Which of 12 films with (100) faces has an electron affinity of 5.5 eV, within 0.1 eV? The electron affinity is calculated for one candidate at a time, with r2SCAN in VASP 6.6.1. The structures used here were obtained beforehand by relaxation with PBEsol. The following table lists the candidates together with their band gap, taken from earlier calculations.

```
candidate          crystal structure                    film  band gap (eV)
Ta2FeO6(100)                P4_2/mnm                   4.8 Å           0.41
Al3As2P(100)                   I-4m2                   4.0 Å           2.27
La2Si3N4O3(100)              P-42_1m                   7.8 Å           2.09
TiVO4(100)                   P-42_1m                   9.1 Å           0.30
Ga3SbAs2(100)                  I-4m2                  10.3 Å           0.78
BaIF(100)                     P4/nmm                   4.6 Å           4.76
AlIn2Cu3O6(100)                    –  14 Å, O at the surface           0.45
Sr2Zn2SbAsF2(100)                  –  8 Å, Sb at the surface           0.74
Sc2AlN3(100)                    C2/m                   9.2 Å           1.18
SrZrO3(100)                     Pnma                  11.6 Å           4.14
Sn2SeS(100)                   Pmn2_1                   6.2 Å           0.75
SnO2(100)                   P4_2/mnm                   9.5 Å           2.05
```

In the earlier results for films with (100) faces, the electron affinity was mostly smaller for crystals whose band gap is larger. This trend guided the order in which candidates were examined. Ga3SbAs2(100) is calculated first. An electron affinity of 4.1 eV is obtained. The last value lies below the target. Moving to a smaller band gap, TiVO4(100) (0.30 eV) is calculated, and 5.5 eV is obtained. The target of 5.5 eV is matched within the tolerance by this crystal, and the search was closed after two runs.